Target: a maximum zone-centre phonon frequency without LO shift of 309.97 cm⁻¹, within 10.00 cm⁻¹, for one of 9 crystals that contain aluminium. Calculations are done one at a time with PET-MAD-S 1.6 in UPET 0.3.1. Earlier calculations give the bulk modulus of each candidate:

| candidate | structure | bulk modulus (GPa) |
|---|---|---|
| Al2GaInSb4 | P3m1 | 48 |
| AlGa4InSb6 | P3m1 | 48 |
| Li3Al2Bi2 | C2/m | 27 |
| AlGaPN | Pmm2 | 124 |
| TaNbAl4 | P2 | 120 |
| Nb6AlSiC4 | P-6m2 | 202 |
| TiNb2AlC2 | P6_3/mmc | 186 |
| AlGa3In2Sb6 | Cm | 46 |
| Al2GaIn2As5 | Cm | 62 |

For crystals that contain aluminium, earlier results link a higher bulk modulus with a higher maximum zone-centre phonon frequency without LO shift in most cases. Candidates are picked with this in mind.

Starting with Al2GaInSb4, the maximum zone-centre phonon frequency without LO shift comes out at 321.65 cm⁻¹. Since the value is too high, a crystal with a lower bulk modulus is chosen next. This is AlGa3In2Sb6, with 46 GPa, and it gives 314.06 cm⁻¹. The value for AlGa3In2Sb6, 314.06 cm⁻¹, meets the target.